The question is which of 12 crystals that contain lanthanum has a band gap of 3.61 eV, within 0.10 eV. The band gap is calculated for one candidate at a time with r2SCAN in the unnamed code. For each candidate, the table below gives the formation energy obtained in previous calculations.

```
candidate	formation energy (eV/atom)
LaZrN2 (R-3m)	-1.766
Cs3La3Si2I4 (Cc)	-1.128
La3Si2N3O4 (I-4m2)	-2.423
La2Sn (P6_3/mmc)	-0.695
La2Sc2Ga2InN7 (Imm2)	-0.912
LaCd2Ru2B (P4/mmm)	-0.191
KLaZr2Se6 (P4/mmm)	-1.597
La2RuSbO6 (Fm-3m)	-2.122
LaNbO4 (C2/m)	-3.275
LaTaO4 (Pmn2_1)	-3.269
La3YO (Pm-3m)	-1.236
NaLaZr2O6 (P4/mmm)	-3.425
```

Earlier results for crystals that contain lanthanum show that those with a higher formation energy mostly have a smaller band gap. This guides the choice of the next candidate.

For La2RuSbO6, the first candidate, the calculation gives 0.00 eV. This is too low, so a crystal with a lower formation energy is taken next: NaLaZr2O6, with a formation energy of -3.425 eV/atom. It gives 3.73 eV. A linear estimate from the last two results puts the target near a formation energy of -3.383 eV/atom. The closest remaining candidate is LaNbO4, with -3.275 eV/atom, which yields 3.66 eV. This is the crystal that was looked for, and the search stops here.